### Which share of Mg replaced by Zn gives MgO (rock salt) the wanted shear modulus

Question: at which share of Mg replaced by Zn does the shear modulus of MgO (rock salt) reach 120 GPa, within 3 GPa? Calculations with PBE in VASP answer it. Runs are available only at 0, 25, 50, 75 and 100 %.

The search starts at 100 %. The result is 62 GPa.
The first run used the setting at the end of the range, and its value was too low. Only settings on one side remain. The next run uses 75 % and gives 74 GPa.
Right direction, but not far enough. So the next run is at 25 %. Result: 103 GPa.
Still short of the target, in the right direction. The next run is at 0 %, giving 120 GPa.
This meets the target of 120 GPa. No further runs.